The search described below seeks the biaxial strain in the (001) plane at which MnIn2O4 (spinel) has a volume per atom of 13.626 Å³, within 0.020 Å³, with every run done with PET-OMat-S in UPET. Runs are available at -1.5, -0.75, 0, +0.75 and +1.5 % and at no other settings, which means the setting in question can only be one of these.

A first calculation at −0.75 % yields 13.720 Å³.

It is known that stretching a crystal usually gives it more volume. With the current value too high, this pointed the search toward −1.5 %, and the run there gave 13.631 Å³.

This satisfies the tolerance, and the search is complete.